**Searching crystals that contain magnesium for a target band gap**

This part records a search among 8 crystals that contain magnesium for a band gap of 0.86 eV, within 0.04 eV. Each candidate was calculated on its own with r2SCAN in the unnamed plane-wave code. I took the crystal structures as relaxed with r2SCAN+rVV10 and did not relax them again. The table below gives the known mean atomic mass of every candidate.

<table>
<tr><th>candidate</th><th>structure</th><th>mean atomic mass (u)</th></tr>
<tr><td>MgPbSe2</td><td>P-6m2</td><td>97.4</td></tr>
<tr><td>MgSn5O6</td><td>Pmm2</td><td>59.5</td></tr>
<tr><td>MgGeSn4O6</td><td>Pmm2</td><td>55.6</td></tr>
<tr><td>MgGe3Sn2O6</td><td>Pmm2</td><td>48.0</td></tr>
<tr><td>MgZnSn2O4</td><td>P4mm</td><td>48.9</td></tr>
<tr><td>MgGe4SnO6</td><td>Pmm2</td><td>44.1</td></tr>
<tr><td>MgSn3O4</td><td>P4mm</td><td>55.6</td></tr>
<tr><td>MgGe5O6</td><td>Pmm2</td><td>40.3</td></tr>
</table>

In my earlier results for crystals that contain magnesium, those with a higher mean atomic mass mostly have a smaller band gap. I used this to guide the choice, but only within crystals that contain magnesium. I started with MgGeSn4O6, whose band gap came out as 0.34 eV. To bring the value up, I turned to a crystal with a lower mean atomic mass. That was MgGe4SnO6, at 44.1 u, which gave 0.64 eV. That is too low, so I moved to a crystal with a lower mean atomic mass: MgGe5O6, at 40.3 u. It gave 0.84 eV. This crystal is the one I was looking for, so the search ends here.